# Matching a set density within crystals that contain zirconium

Which of 13 crystals that contain zirconium has a density of 9.953 g/cm³, within 0.200 g/cm³? The density is calculated for one candidate at a time with PET-OMat-S in UPET 0.3.1. For all candidates, the mean atomic mass is known beforehand:

```
candidate            mean atomic mass (u)
ZrPd (CsCl type)                     98.8
ZrHf2BCN (Pm)                        80.8
ZrAl2 (cubic Laves)                  48.4
Zr4Nb2C3N3 (P3m1)                    52.4
Zr2Hf3O10 (R-3m)                     58.5
ZrHfNbN3 (P2_1/m)                    67.4
ZrHf4N5 (Immm)                       87.5
ZrHf3Nb2N6 (P3m1)                    74.7
Zr2Hf2NbN5 (Cm)                      70.2
ZrRu3C (Pm-3m)                       81.3
ZrTi2CoSi4 (Pmm2)                    44.8
Zr6ZnNi (Pm-3)                       83.9
ZrTi3N2 (Amm2)                       43.8
```

Earlier results for crystals that contain zirconium show that those with a higher mean atomic mass mostly have a higher density. This guides the choice. First calculated: ZrTi3N2, at 5.428 g/cm³. The value is below the target, so ZrHf3Nb2N6 comes next. Its mean atomic mass, 74.7 u, is higher, and its result is 10.749 g/cm³. A straight line through the last two results puts the target at a mean atomic mass of about 70.1 u. Of the remaining candidates, Zr2Hf2NbN5 comes nearest, with 70.2 u. It gives 9.945 g/cm³. This is the crystal sought, and the search ends.